Finding the biaxial strain in the (0001) plane for a set strain normal to the plane in Zr4HfCN4 (R3m)

Runs with PET-MAD-S 1.6 in UPET 0.3.1 determine the biaxial strain in the (0001) plane at which Zr4HfCN4 (R3m) has a strain normal to the plane of 2.216 %, within 0.200 %. Only the settings -3, -1.5, +1.5 and +3 % are available for this search.

The first run, at -1.5 %, gives 1.118 %. The value so far is too low. Since a crystal that is stretched in a plane usually gets thinner across it, the search moves to -3 %, which gives 2.267 %. This result is close enough to 2.216 %, and the search ends after two runs.